# Finding the strain along [0001] under uniaxial stress at which Al4Pt3Ir (R3) reaches a chosen mean nearest-neighbour distance

For Al4Pt3Ir (R3), the question is what strain along [0001] under uniaxial stress gives a mean nearest-neighbour distance of 2.5897 Å, within 0.0010 Å. Runs at different settings were calculated in the unnamed code with PBE. It should be kept in mind that runs are possible only at -2, -1, 0, +1 and +2 %.

At +1 %, the first calculation gives 2.5926 Å.

The current result is too high. From physics it is known that stretching a crystal usually moves its atoms apart. Following this, the next run used −1 % and gave 2.5817 Å.

The last two results suggest, using a straight line, that the target lies at about +0.5 %. The run at 0 %, the nearest available setting, gives 2.5896 Å.

With this value inside the tolerance, the search is finished.